A search among crystals that contain iridium for a wanted mean nearest-neighbour distance

Calculations with r2SCAN in VASP are used to search 16 crystals that contain iridium. The target is a mean nearest-neighbour distance of 1.957 Å, with a tolerance of 0.030 Å. One candidate is calculated at a time.

We already know the mean atomic mass of all candidates. It is listed below.

```
candidate	structure	mean atomic mass (u)
NiIrSi4	R-3m	60.5
LaIr2	cubic Laves	174.5
Mn6PtIr	P-6m2	89.6
IrSbSe	P2_13	131.0
Al3Co2Ir	P4/mmm	65.2
HfMnIrGe	F-43m	124.6
Be2AlGaIr4	R-3m	110.5
Al2PtIr	Heusler	110.3
Al3NiRhIr	P4mm	72.5
TiNbIr6	P-6m2	161.8
IrRu3O8	P2/m	52.0
Mn6NiIr	P-6m2	72.6
IrWO4	Cmmm	73.3
CoCuAgIr	P3m1	105.6
Al3Ir	P6_3/mmc	68.3
Al3Ir	R-3m	68.3
```

For crystals that contain iridium, earlier results indicate that the mean atomic mass and the mean nearest-neighbour distance tend to rise together. This informs which candidate to try. The starting candidate is IrSbSe. The value obtained is 2.582 Å. Too high. We move to a lower mean atomic mass and select IrRu3O8, with 52.0 u. There the value is 1.940 Å. This is the crystal we were looking for.